Which of 12 crystals of space group P4mm that contain oxygen has a band gap of 2.6 eV, within 0.1 eV, is examined here with r2SCAN in Quantum ESPRESSO, the band gap being calculated for one candidate at a time. Prior to these calculations, the structures were relaxed with PBE. Known values of the mean atomic mass for the candidates are collected in the following table.

```
candidate   mean atomic mass (u)
MgHfO3                     50.16
BaSrTi2O6                  41.67
Ba2HfTiO6                  59.70
KNbO3                      36.00
Na2TaNbO6                  41.58
SrHfO3                     62.82
Ba2ZrTiO6                  50.97
WMoO6                      46.97
BaTiO3                     46.64
Ba2SrTi3O9                 43.32
Sr2ZrTiO6                  41.03
SrTiO3                     36.70
```

For crystals of space group P4mm that contain oxygen, it is known from earlier results that the band gap is mostly larger where the mean atomic mass is higher. This relation served as a guide in the search.

1. For KNbO3, the first crystal calculated, the band gap comes out as 2.0 eV.
2. The value is too low, and Na2TaNbO6, having a higher mean atomic mass of 41.58 u, is therefore examined. It gives 2.1 eV.
3. To raise the result, a crystal with a higher mean atomic mass is selected: BaTiO3 (46.64 u). Its calculation yields 2.3 eV.
4. The result lies below the target. Accordingly, Ba2ZrTiO6, whose mean atomic mass of 50.97 u is higher, is calculated next and gives 2.9 eV.
5. Linear estimation based on the previous two results points to a mean atomic mass of about 48.80 u. Accordingly, MgHfO3, with 50.16 u, is calculated next, giving 2.6 eV.

The target of 2.6 eV is reached within the tolerance, and the search was completed after five runs with this crystal.